## Searching crystals of three elements for a given formation energy

Among 10 crystals of three elements, I look for one with a formation energy of -0.294 eV/atom, allowing 0.050 eV/atom either way. Each candidate is calculated separately with LDA in GPAW 26.7.0. I start from the volume per atom of each candidate, known from earlier calculations:

```
candidate,structure,volume per atom (Å³)
HfNiSi,half-Heusler,15.27
Hg2SeS,P-4m2,26.32
LiAgTe,half-Heusler,21.21
Ti2FeS4,C2/m,14.27
GaInP2,P-4m2,22.24
CoNiSi2,P4/mmm,10.45
LiAgS,Cmcm,17.27
Zr2TiC3,I4/mmm,11.60
TiClF3,cubic perovskite,11.87
YCu2Ge2,I4/mmm,15.87
```

Earlier results on crystals of three elements link a larger volume per atom to a higher formation energy in most cases, and I rely on that when picking candidates.

I begin the search with Zr2TiC3 and obtain a formation energy of -0.874 eV/atom. The value falls short of the target, so I move to YCu2Ge2, whose volume per atom of 15.87 Å³ is larger. The calculation gives -0.581 eV/atom. From the last two results, a straight line suggests a volume per atom near 20.05 Å³. I take LiAgTe, the nearest of those left at 21.21 Å³, and obtain -0.549 eV/atom. To bring the value up, I go to a crystal with a larger volume per atom: GaInP2 (22.24 Å³). It gives -0.290 eV/atom. That matches the target of -0.294 eV/atom, and I stop after four runs.